## Setting the thickness of a film with (110) faces to hit a target band gap for Si2N2O (Cmc2_1)

I looked for the thickness of a film with (110) faces at which Si2N2O (Cmc2_1) has a band gap of 5.290 eV, within 0.010 eV. The runs used HSE06@PBE in GPAW 26.7.0. All crystal structures come from an earlier relaxation with r2SCAN. Keep in mind that the settings are limited to 4.7, 9.4, 14.2 and 18.9 Å.

I started at 14.2 Å. That gave 5.270 eV. The value was too low. With one point I didn't know the direction, so I tried 4.7 Å. That gave 4.872 eV. The result moved the wrong way. So the next run was at 18.9 Å, on the other side. It gave 5.294 eV. This lies within the tolerance of the target. The search took three runs.